A search was undertaken among 8 crystals of space group P6_3/mmc that contain germanium for a maximum zone-centre phonon frequency without LO shift of 254.9 cm⁻¹, within 7.0 cm⁻¹. Candidates are treated individually, with PET-OMAD-S in UPET 0.3.1.

Earlier calculations give the following values of the mean nearest-neighbour distance for the candidates.

| candidate | mean nearest-neighbour distance (Å) |
|---|---|
| LaInGe | 2.8817 |
| ScGaGe | 2.6839 |
| Li9Ge4 | 2.5701 |
| InGeB | 2.4536 |
| Ti3SiGe2 | 2.5423 |
| SiGe3C2 | 2.2339 |
| Hf3Ge2 | 2.6151 |
| MgScGe | 2.7632 |

Earlier results for crystals of space group P6_3/mmc that contain germanium show that those with a larger mean nearest-neighbour distance mostly have a lower maximum zone-centre phonon frequency without LO shift, and this guides the choice of candidates. The first candidate is Li9Ge4, whose maximum zone-centre phonon frequency without LO shift comes out as 427.7 cm⁻¹. As the value is too high, the search moved to a larger mean nearest-neighbour distance, taking MgScGe (2.7632 Å). The outcome was 323.4 cm⁻¹. Because the result is too high, a candidate with a larger mean nearest-neighbour distance followed, namely LaInGe with 2.8817 Å. The calculated value is 217.5 cm⁻¹. The search now ends without a result. According to the results so far and the rule that directed the search, a mean nearest-neighbour distance between 2.7632 Å and 2.8817 Å would be needed. None of the candidates not yet tried has a value in that range. The closest result belongs to LaInGe, with 217.5 cm⁻¹.